The density of CrMoSi2 (P2_1) as a function of biaxial strain in the (001) plane

At which biaxial strain in the (001) plane does the density of CrMoSi2 (P2_1) come to 6.31 g/cm³, within 0.01 g/cm³? We answer this with MACE-MPA-0 calculations in MACE 0.3.16. Calculations are available only at -2.4, -1.6, -0.8 and 0 %.

At 0 %, the first calculation yields 6.12 g/cm³. The value so far is too low. Since stretching a crystal usually lowers its density, the next run used −0.8 %, which gave 6.18 g/cm³. A straight line through the last two runs reaches the target at about −2.53 %. The nearest available setting, −2.4 %, gives 6.31 g/cm³. The result meets the target of 6.31 g/cm³ within the tolerance, ending the search after three runs.